## Screening crystals of space group P-3m1 that contain nitrogen for a target shear modulus

This entry searches 13 crystals of space group P-3m1 that contain nitrogen for a shear modulus of 55.5 GPa within 2.0 GPa, calculating one candidate at a time by SevenNet-l3i5 in SevenNet. I list the formation energy of each candidate as found in earlier calculations.

| candidate | formation energy (eV/atom) |
|---|---|
| Sc2AlN3 | −1.6513 |
| CrMo3N4 | −0.4626 |
| Zr2HfN3 | −1.7546 |
| Zr5TiN6 | −1.6991 |
| Sc2GaN3 | −1.3073 |
| TiNb2N3 | −1.2136 |
| Hf2TiC2N | −1.2918 |
| HfMo2N3 | −0.7195 |
| Sc2InN3 | −1.2040 |
| Hf2CrN3 | −1.3316 |
| TiV2MoN4 | −1.0274 |
| ZrVN2 | −1.1068 |
| Ti2NbN3 | −1.4935 |

Earlier results for crystals of space group P-3m1 that contain nitrogen show that those with a higher formation energy mostly have a lower shear modulus, and I use this to guide the choice.

I start with Sc2GaN3 and obtain 78.9 GPa.

The value exceeds the target. Next comes ZrVN2, with a higher formation energy of −1.1068 eV/atom, and it gives 100.3 GPa.

The result for ZrVN2 moved away from the target, against the rule of thumb, so formation energy is not all that counts. I continue the search. To bring the value down I take CrMo3N4, whose formation energy of −0.4626 eV/atom is higher. It yields 55.1 GPa.

This crystal fits 55.5 GPa, and it ends the search after three runs.